The task is to bring the density of Al8Cu2PtRu (C222) to 6.007 g/cm³, within 0.008 g/cm³, by changing the biaxial strain in the (001) plane. Each run is an LDA calculation in SIESTA. We can only run the calculation at -2.25, -1.5, -0.75 and 0 %. No other settings are available.

We begin with 0 % and obtain 5.958 g/cm³. With the value too low, and knowing that stretching a crystal usually lowers its density, we choose -1.5 %. This run gives 6.065 g/cm³.

We draw a straight line through the last two results. It meets the target near -0.69 %. We run at -0.75 %, the closest setting, and get 6.010 g/cm³. This is close enough to 6.007 g/cm³. The search ends after three runs.

The runs are summed up in the table that follows. They appear in the order in which they were made.

```
strain (%)  density (g/cm³)
0                     5.958
-1.5                  6.065
-0.75                 6.010
```